## Finding the share of S replaced by Te that gives CaS (rock salt) a chosen effective hole mass

Our goal: tune the share of S replaced by Te until the effective hole mass of CaS (rock salt) comes to 0.350 mₑ, to within 0.004 mₑ. Each run is a revPBE calculation done in FLEUR MaX-R8.1. The geometry of each crystal comes from an earlier relaxation with PBEsol. The settings we can run are 0, 25, 50, 75 and 100 %, and those are the only ones available to us.

First we try 25 %. The result is 0.412 mₑ. The value is above the target, and one point doesn't show us the direction. A second run at 50 % gives 0.352 mₑ. This result is close enough to the target of 0.350 mₑ, which ends the search.